Matching a wanted band gap among crystals that contain fluorine

Among 10 crystals that contain fluorine, we seek one whose band gap is 6.74 eV, within 0.20 eV. Calculations with optB88-vdW in SIESTA check the candidates one at a time. Earlier calculations supply one number per candidate: its formation energy. The table gives these numbers.

| candidate | formation energy (eV/atom) |
|---|---|
| CaCdBiF (P4/nmm) | -1.80 |
| SrPbF4 (R-3m) | -3.58 |
| MgCdHF3 (Cmcm) | -2.45 |
| LiInH2F2 (R3m) | -1.37 |
| LiLuH2F2 (R3m) | -2.15 |
| CaCdPF (P4/nmm) | -1.96 |
| LiYH2F2 (R3m) | -2.20 |
| K2MgF4 (I4/mmm) | -3.59 |
| CaHgBiF (P4/nmm) | -1.79 |
| CdPbPF (P4/nmm) | -0.95 |

Earlier results give a useful hint, at least for crystals that contain fluorine. The formation energies and band gaps mostly move in opposite directions. So a candidate with a higher formation energy likely has a smaller band gap.

CdPbPF comes first. It gives 0.66 eV. Too low. SrPbF4 has a lower formation energy, namely -3.58 eV/atom, so it comes next. It gives 4.58 eV. That is too low. So the next crystal should have a lower formation energy. We pick K2MgF4, with -3.59 eV/atom. It gives 6.62 eV. That is close enough to 6.74 eV. The search among the crystals ends here.